At which biaxial strain in the (001) plane does the volume per atom of C (diamond) come to 5.529 Å³, within 0.020 Å³? This is determined by calculations with PBEsol in ABINIT 10.8.3. Runs can only be made at the following settings: -2.4, -1.2, 0, +1.2 and +2.4 %.

At +2.4 %, the first calculation yields 5.870 Å³.

Status: the value is too high. It is known that stretching a crystal usually gives it more volume. Setting 0 % lies on the side this indicates, and its result is 5.633 Å³.

By a linear estimate the target lies at about −1.1 %. The nearest setting, −1.2 %, is run next and gives 5.516 Å³.

This agrees with the target within tolerance, which ends the search.